The question was what share of Sn replaced by Ti brings the lattice parameter a of SnO2 (rutile) to 4.6618 Å, give or take 0.0090 Å. I searched for the answer with MACE-MPA-0+D3(BJ) in MACE 0.3.16. Any run I do has to be at one of 0, 25, 50, 75 and 100 %, as no other settings are possible.

I started at 25 % and got 4.7487 Å. That is too high, and from one run I couldn't tell which way to go, so I tried 75 % next. It gave 4.6623 Å. This is close enough to 4.6618 Å, and the search ended with that run.